### Screening of crystals that contain tellurium for a set elastic constant C12

The aim is to find, among 10 crystals that contain tellurium, one with an elastic constant C12 of 37.6 GPa, within 0.7 GPa. Candidates are calculated one at a time with rVV10 in the unnamed plane-wave code. For the candidates, earlier calculations provide the volume per atom listed here.

| candidate | volume per atom (Å³) |
|---|---|
| SiSbTe3 (R-3) | 33.288 |
| Bi5PTe3Se3 (P3m1) | 31.791 |
| Bi5AsTe3Se3 (P3m1) | 32.274 |
| GeTe (R3m) | 29.358 |
| W4Te3Se3S2 (P3m1) | 22.432 |
| WMo3Te8 (P-6m2) | 26.596 |
| Sc2GeSb2Te7 (P3m1) | 31.570 |
| Bi5SbTe3Se3 (P3m1) | 33.242 |
| TaWTe4 (P-6m2) | 27.439 |
| WMoTe2S2 (P-6m2) | 22.227 |

In earlier results for crystals that contain tellurium, crystals with a larger volume per atom mostly show a lower elastic constant C12, and the candidates are chosen accordingly. WMo3Te8 is the first candidate. Its elastic constant C12 is 29.8 GPa. Since the result is too low, W4Te3Se3S2 is chosen for its smaller volume per atom (22.432 Å³). It gives 37.9 GPa. With the target of 37.6 GPa met within the tolerance, this crystal is the one that was looked for.